At what pressure would the lattice parameter c of ZrTiS4 (P-4m2) reach 5.86 Å, within 0.01 Å? Calculations with LDA in CP2K were used to find out. Only a fixed set of settings was available for the simulations: 0, 4, 8, 12 and 16 GPa.

The initial run was made at 8 GPa and gave 5.98 Å. With the current value too high, the search drew on a basic fact: pressure usually shortens the lattice parameters. Following it, the next run was made at 12 GPa and gave 5.92 Å.

Drawing a straight line through the two latest results suggested about 16.0 GPa. The nearest setting, 16 GPa, gave 5.87 Å. That was close enough to 5.86 Å, and the search ended after three runs.